**Finding a crystal with the right mean nearest-neighbour distance among crystals that contain titanium**

We have 14 crystals that contain titanium, and we want the one whose mean nearest-neighbour distance comes to 2.54 Å, give or take 0.01 Å. Each candidate gets its own PBE+D3(BJ) calculation in VASP.

For every candidate we already know the mean atomic mass, listed below.

\begin{tabular}{lrr}
\hline
candidate & structure & mean atomic mass (u) \\
\hline
Zr2TiTaSe8 & C2/m & 86.92 \\
HfTiSeS3 & P3m1 & 66.92 \\
ZrHfTiS6 & P3m1 & 56.66 \\
TiClO & Pmmn & 33.11 \\
TiTaTeS3 & P3m1 & 75.43 \\
TiSn3Se5S3 & P3m1 & 74.59 \\
TiNbI8 & C2 & 115.60 \\
HfTiI8 & C2 & 124.16 \\
Hf2TiTa2Se10 & P3m1 & 103.76 \\
TiBr3 & P-1 & 71.89 \\
Ti2TeSe2S & P3m1 & 68.89 \\
TiPdMoSe6 & Cm & 80.45 \\
TiTeSe & P6\_3mc & 84.81 \\
TiSiS2 & Pmm2 & 35.02 \\
\hline
\end{tabular}

For crystals that contain titanium, earlier results suggest that a higher mean atomic mass mostly goes with a larger mean nearest-neighbour distance. That tells us which candidate to try.

First up is TiSiS2, with a mean nearest-neighbour distance of 2.44 Å.

This is below the target. The next crystal is ZrHfTiS6, whose mean atomic mass of 56.66 u is higher. It gives 2.50 Å.

From the last two results, a straight line says we need a mean atomic mass of roughly 71.09 u. Among the remaining crystals, TiBr3 is nearest with 71.89 u. Its result is 2.54 Å.

We can stop here. TiBr3 comes out at 2.54 Å, which is on target, after three runs.